The aim is to find, among 10 sheets that contain hafnium, one with an ionisation energy of 6.52 eV, within 0.04 eV. Candidates are calculated one at a time with rev-vdW-DF2 in CP2K. PBE+D3(BJ) was used beforehand to relax the crystal structures. Values of the band gap from earlier calculations are collected below for all candidates.

```
candidate	form	band gap (eV)
HfSe2	single layer	0.62
ZrHfSe4	single layer	0.42
Hf3TiS8	single layer	0.64
HfPtS4	2 layers	0.99
Hf3Se5S	single layer	0.69
HfS2	2 layers	1.19
ZrHf2Ti2S10	2 layers	0.53
Zr2HfS6	single layer	1.12
ZrHfS4	single layer	1.12
ZrHf2Se2S4	single layer	0.83
```

In earlier results for sheets that contain hafnium, crystals with a larger band gap mostly show a higher ionisation energy, and the candidates are chosen accordingly.

ZrHf2Ti2S10 is the first candidate. Its ionisation energy is 6.37 eV. Since the result is too low, HfSe2 is chosen for its larger band gap (0.62 eV). It gives 5.72 eV. Against the rule of thumb, HfSe2 lies further from the target, which shows that band gap alone does not decide. The search continues. Since the result is too low, HfS2 is chosen for its larger band gap (1.19 eV). It gives 6.54 eV. This matches the target of 6.52 eV within the tolerance, and after three runs the crystal sought has been found.